InAg (P3m1): density controlled by biaxial strain in the (0001) plane

At which biaxial strain in the (0001) plane does InAg (P3m1) attain a density of 8.755 g/cm³, to within 0.010 g/cm³? This was determined from r2SCAN calculations performed with VASP 6.6.1. Calculations are available only at the following settings: 0, +0.8, +1.6 and +2.4 %.

The search started at 0 % with a result of 8.825 g/cm³.
Because stretching a crystal usually lowers its density, a value that is too high indicates on which side the target lies. The next run was therefore made at +0.8 % and yielded 8.754 g/cm³.
The tolerance is thus satisfied, and the search terminates after two runs.
The exact target of 8.755 g/cm³ corresponds, by interpolation between the runs, to about +0.789 %.